### Identifying which of the sheets that contain selenium meets a set band gap

Calculations with rev-vdW-DF2 in Quantum ESPRESSO were run on one candidate at a time to find which of 11 sheets that contain selenium had a band gap of 1.92 eV, within 0.07 eV. Earlier calculations had already given mean nearest-neighbour distance for every candidate. These values are listed below.

| candidate | form | mean nearest-neighbour distance (Å) |
|---|---|---|
| WTeSe | 4 layers | 2.618 |
| GeBi2Se4 | single layer | 2.831 |
| InSe | single layer | 2.672 |
| Sn2SeS3 | single layer | 2.610 |
| HgGeSe2 | turned 180°, Se over Hg | 2.624 |
| Mo2Se3S | single layer | 2.471 |
| GeSb2Se4 | 2 layers | 2.778 |
| GaSe | single layer | 2.466 |
| Mo3TeSe5 | single layer | 2.555 |
| HfWSe4 | 2 layers | 2.583 |
| Ge2BiSbSe5 | single layer | 2.824 |

For sheets that contain selenium, earlier results indicated that band gap mostly fell as mean nearest-neighbour distance rose, with a larger mean nearest-neighbour distance giving a smaller band gap. Candidates were chosen accordingly.

Starting with WTeSe, the result was 0.72 eV.

The result was below the target, so the next candidate had a smaller mean nearest-neighbour distance. This was Mo2Se3S (2.471 Å), which gave 1.54 eV.

Being too low, the value called for a crystal with a smaller mean nearest-neighbour distance. GaSe, at 2.466 Å, was chosen and gave 1.87 eV.

Its result lay close enough to the target of 1.92 eV, so this was the crystal that was looked for.